We are looking for a degree of spin polarisation near the Fermi level of 102.12 %, within 4.00 %, among 12 crystals that contain titanium. The degree of spin polarisation near the Fermi level is calculated for one crystal at a time, with PBE in SIESTA 5.4.2. Keep in mind that the geometries come from an earlier relaxation with PBEsol.

The candidates and their known mean atomic mass are as follows.

```json
[
  {"candidate": "ScTiGa2O6", "structure": "R3", "mean atomic mass (u)": 33},
  {"candidate": "TiTa2CN2", "structure": "P-6m2", "mean atomic mass (u)": 75},
  {"candidate": "Ti3InO6", "structure": "R3", "mean atomic mass (u)": 35},
  {"candidate": "TiCrN2", "structure": "P4/mmm", "mean atomic mass (u)": 32},
  {"candidate": "ScTiAl2O6", "structure": "R3", "mean atomic mass (u)": 24},
  {"candidate": "TiVCN", "structure": "P3m1", "mean atomic mass (u)": 31},
  {"candidate": "TiTaCu2", "structure": "P4/mmm", "mean atomic mass (u)": 89},
  {"candidate": "TiRuBi2O6", "structure": "P4/mmm", "mean atomic mass (u)": 66},
  {"candidate": "TiVO4", "structure": "I-4m2", "mean atomic mass (u)": 27},
  {"candidate": "TiAlBi2O6", "structure": "Amm2", "mean atomic mass (u)": 59},
  {"candidate": "TiAg3", "structure": "I4/mmm", "mean atomic mass (u)": 93},
  {"candidate": "Ti2Ta3Sn2C3", "structure": "P3m1", "mean atomic mass (u)": 91}
]
```

For crystals that contain titanium, earlier results show the mean atomic mass and the degree of spin polarisation near the Fermi level mostly moving in opposite directions, so a higher mean atomic mass suggests a lower degree of spin polarisation near the Fermi level. That guides our choice. As a first try we take TiTaCu2. The calculated degree of spin polarisation near the Fermi level is 1.55 %. This is too low, so a crystal with a lower mean atomic mass is chosen next: ScTiAl2O6, with a mean atomic mass of 24 u. It gives 100.00 %. The result is close enough, so the search can stop here with this crystal.